The objective is a volume per atom of 26.72 Å³ for K2Au3 (Immm), to within 0.06 Å³, by adjusting the biaxial strain in the (001) plane. Each run is a PBEsol calculation in Quantum ESPRESSO. Only the following settings can be evaluated: 0, +1.2, +2.4 and +3.6 %.

An initial run is made at +3.6 % and gives 27.48 Å³. With the result too high, the next setting is chosen on the side indicated by physics: stretching a crystal usually gives it more volume. The run at +1.2 % returns 26.68 Å³. The result agrees with the target of 26.72 Å³ within the tolerance, so no further runs are needed. For reference, interpolation between the runs gives about +1.32 % as the setting for exactly 26.72 Å³.